For Ti3Bi4O12 (C2/m), the pressure is adjusted until the lattice parameter c comes to 16.124 Å, within 0.040 Å. The lattice parameter c is calculated with PET-MAD-S 1.6 in UPET. Runs are available only at 0, 4, 8 and 12 GPa.

Run one is at 0 GPa and gives 16.707 Å.

The last result was too high. The next setting was chosen on the side indicated by a known effect. That effect is that pressure usually shortens the lattice parameters. With 4 GPa, the value is 16.365 Å.

A straight line through the last two runs reaches the target at about 6.8 GPa. The nearest available setting is 8 GPa. It gives 16.129 Å.

The search finished after three runs. The last result is within the tolerance.